The aim is to find the biaxial strain in the (0001) plane that brings the volume per atom of AlBiO3 (R3c) to 11.265 Å³ within 0.030 Å³. We calculate this with PBEsol in GPAW. We compute this quantity only at -2, -1, 0, +1 and +2 %.

The first run, at +2 %, gives 11.443 Å³.

Because stretching a crystal usually gives it more volume and the present value is too high, we choose +1 % as the next setting. It gives 11.263 Å³.

The result meets the tolerance, and no further runs are needed.